Target volume per atom of ZrSi (Pnma) and the corresponding biaxial strain in the (001) plane

The question is at which biaxial strain in the (001) plane the volume per atom of ZrSi (Pnma) comes to 17.77 Å³, within 0.08 Å³. It was answered by calculations with PBEsol using SIESTA 5.4.2. Calculations can be performed only at the following settings: -3, -1.5, 0, +1.5 and +3 %.

The calculation at -1.5 %, the first of the series, gave 16.97 Å³.

The result up to this point was too low. This, together with the fact that stretching a crystal usually gives it more volume, led to +1.5 % being calculated next, and 17.75 Å³ was obtained. This result is within the tolerance, so the search was concluded.